### Tuning the band gap of BN (Fmm2) by strain along [100] under uniaxial stress

At which strain along [100] under uniaxial stress does the band gap of BN (Fmm2) reach 3.831 eV, within 0.005 eV? Calculations with GFN1-xTB in tblite answer this. Runs are possible only at -2.4, -1.2, 0, +1.2 and +2.4 %.

A run at 0 % comes first. It gives 3.786 eV. This lies below the target. A second run at +2.4 % should show which way to go. It yields 3.725 eV. The value moved away from the target. So we turn around and run at -2.4 %. The result is 3.842 eV. The results at -2.4 % and 0 % bracket the target. So we try -1.2 %, which lies between them. The result is 3.815 eV. The target of 3.831 eV lies between the results for -2.4 % and -1.2 %. Neither result is within the tolerance. The closer one is -2.4 %, with 3.842 eV. A straight line between the two results reaches the target at about -1.9 %.